Finding a target volume per atom for CaSe (rock salt) by varying the share of Se replaced by Te

We want to find the share of Se replaced by Te at which CaSe (rock salt) has a volume per atom of 24.380 Å³, allowing 0.300 Å³ either way. Each run is a calculation with PBEsol+D3(BJ) in SIESTA 5.4.2. Runs are available at 0, 25, 50, 75 and 100 % and at no other settings.

We start at 100 % and get 29.940 Å³. The value from the first run, made at the end of the range, is too high. The remaining settings all lie on one side, so 75 % comes next. It yields 28.660 Å³. The last step went the right way but not far enough, so we go further, to 50 %. This gives 27.297 Å³. We are closer but not there yet. A run further on, at 0 %, gives 24.390 Å³. This is within the tolerance of the target, so the search ends here after four runs.